Among 10 crystals that contain lead, one is sought whose longitudinal speed of sound equals 6.08 km/s to within 0.06 km/s. Calculations with PET-OMAD-S in UPET 0.3.1 are made for a single candidate at a time.

The mean nearest-neighbour distance of each candidate is known from earlier calculations and is listed below.

```
candidate,structure,mean nearest-neighbour distance (Å)
CsPbBrCl2,P4/mmm,3.0663
Ge2SnPb,P-4m2,2.6795
La3PbS4,Pm-3m,2.9182
GePbTeSe,R3m,2.9181
HfPdPb,half-Heusler,2.7567
Si3Ge3Pb2,Cm,2.4640
CdPb3Te2SeS,P1,2.9819
Zr2AlRh4Pb,R-3m,2.6355
Si9Pb,Imm2,2.3741
Pb2HN,R-3m,2.5514
```

Previous results show a tendency, within crystals that contain lead, for a larger mean nearest-neighbour distance to go with a lower longitudinal speed of sound. This informs the order in which candidates are examined.

Starting with CdPb3Te2SeS gives a longitudinal speed of sound of 3.05 km/s.

The result lies below the target. The next choice, Si9Pb, has a smaller mean nearest-neighbour distance of 2.3741 Å and gives 6.11 km/s.

That matches the target of 6.08 km/s to within tolerance, so this crystal is the one sought, found after two runs.